To determine the biaxial strain in its plane at which InBiSb4Te9 (single layer) attains a film height of 7.534 Å, within 0.010 Å, a series of PET-MAD-S 1.6 calculations was carried out in UPET. Calculations are available only at -1.6, -0.8, 0, +0.8 and +1.6 %, so the search is confined to these settings.

The value obtained at 0 %, the starting point, is 7.442 Å. To learn how the value responds, a second run at +0.8 % follows the first, too low, result. It gives 7.383 Å.

From the last two runs, a linear estimate puts the target at roughly −1.25 %. The closest setting that can be used is −1.6 %, where the value is 7.572 Å. According to a linear estimate from the last two runs, the target lies near −1.12 %. At −0.8 %, the nearest setting available, the calculation yields 7.505 Å. The search ended without a suitable setting. The target of 7.534 Å lies between the results for the neighbouring settings −1.6 % and −0.8 %, but neither comes within the tolerance. The closer of the two is −0.8 %, with 7.505 Å, and a straight line between the two results reaches the target at about −1.15 %.

The following table gathers all of the runs described above, arranged in the order in which they were made.

| strain (%) | height (Å) |
|---|---|
| 0 | 7.442 |
| 0.8 | 7.383 |
| −1.6 | 7.572 |
| −0.8 | 7.505 |